### Tuning the lattice parameter c of Ta3AlCo6Ir2 (Cm) by pressure

At which pressure does the lattice parameter c of Ta3AlCo6Ir2 (Cm) reach 8.1489 Å, within 0.0060 Å? We answer this with PBEsol calculations in VASP. We can only run the calculations at 0, 3, 6 and 12 GPa.

Run one is at 0 GPa. It gives 8.2070 Å.

So far the result is too high. We know that pressure usually shortens the lattice parameters, so the next run uses 3 GPa. It gives 8.1755 Å.

A linear estimate based on the last two runs gives 5.5 GPa. Next is 6 GPa, the closest available setting, with a result of 8.1458 Å.

The result matches the target within the tolerance, so we stop here.